Calculations with LDA in CP2K determine the maximum zone-centre phonon frequency without LO shift of 11 crystals of three elements, one at a time, until one comes to 716.64 cm⁻¹, within 20.00 cm⁻¹. The table lists the volume per atom of each candidate from earlier calculations.

| candidate | volume per atom (Å³) |
|---|---|
| HgSnS2 (P-4m2) | 28.307 |
| BSbAs2 (P-3m1) | 18.575 |
| GaAlSb2 (P-4m2) | 28.091 |
| InCuSe2 (I-42d) | 23.637 |
| Si3Ge3N8 (R3) | 10.134 |
| GaAlSb2 (R3m) | 28.093 |
| ScInN2 (P4/mmm) | 11.691 |
| GaCuI4 (C2/m) | 29.818 |
| GaAlN2 (Pmc2_1) | 10.685 |
| SnSiO3 (Amm2) | 12.495 |
| YAlN2 (P4/mmm) | 11.663 |

Earlier results for crystals of three elements show that those with a larger volume per atom mostly have a lower maximum zone-centre phonon frequency without LO shift. This trend guided the choice of candidates.

First, ScInN2 is calculated: 526.63 cm⁻¹.

Since the value is below the target, GaAlN2 is chosen for its smaller volume per atom of 10.685 Å³. Its result is 728.86 cm⁻¹.

This crystal meets the target of 716.64 cm⁻¹, so the search stops here.